# Finding the pressure that gives Ga2PN (P-4m2) a set lattice parameter c

Using PBE+D4 in CP2K 2026.2, we searched for the pressure giving a lattice parameter c of 4.942 Å for Ga2PN (P-4m2), to within 0.005 Å. Only the settings 0, 2, 4 and 8 GPa were accessible to the calculations.

We started at 0 GPa, which gave 4.972 Å. So far the value had been too high. As pressure usually shortens the lattice parameters, the search continued at 4 GPa, where the result was 4.917 Å. A straight line through the last two runs reached the target at about 2.2 GPa. The nearest available setting was 2 GPa, which gave 4.944 Å. This met the target of 4.942 Å within the tolerance after three runs in total.